Adjustment of biaxial strain in the (11-20) plane to obtain a given band gap in KNbO3 (R3m)

The search described here concerns the biaxial strain in the (11-20) plane at which the band gap of KNbO3 (R3m) attains 1.823 eV, allowing a deviation of 0.020 eV. It relies on calculations with AM05, run in SIESTA 5.4.2. Results can be obtained at -2, -1, 0, +1 and +2 %, and at no other settings.

The search begins at +1 %, where the result is 2.018 eV.
The value exceeds the target, but one run gives no indication of the direction to take. A second run at 0 % gives 2.012 eV.
Although the previous step moved toward the target, it fell short. The search continues further at -2 %, which yields 1.755 eV.
The target lies between the results at -2 % and 0 %. The next run is therefore made at -1 %, between these two settings, and gives 1.821 eV.
This agrees with the target within the tolerance, so no further calculation is required.